We seek the pressure at which LiF (rock salt) attains a density of 3.267 g/cm³, within 0.030 g/cm³, using r2SCAN calculations in VASP. Calculations are, however, available only at 0, 5, 10 and 20 GPa, so the answer must be drawn from these settings alone.

A first calculation at 5 GPa produces 2.889 g/cm³. It is known that pressure raises the density. As the result obtained so far is too low, the search moves accordingly to 10 GPa, where the value is 3.025 g/cm³. A straight line through the last two runs reaches the target at about 18.9 GPa. The nearest available setting is 20 GPa, which gives 3.260 g/cm³. The result lies within the tolerance, so no further runs are needed.